### AlIn2SbAs2 (P3m1): choosing the biaxial strain in the (0001) plane to reach a given volume per atom

I searched for the biaxial strain in the (0001) plane at which the calculated volume per atom of AlIn2SbAs2 (P3m1) equals 28.2 Å³ within 0.1 Å³. All runs used PET-OMat-S+D3(BJ) in UPET 0.3.1. I could run the calculations only at the following settings: -1.6, -0.8, 0, +0.8 and +1.6 %.

My first calculation was made at 0 % and gave 28.5 Å³.

The last result was too high, and because stretching a crystal usually gives it more volume, the following run used −0.8 %. It returned 28.2 Å³. Since this value lies within the tolerance, no further runs were needed, and the search took two runs in total.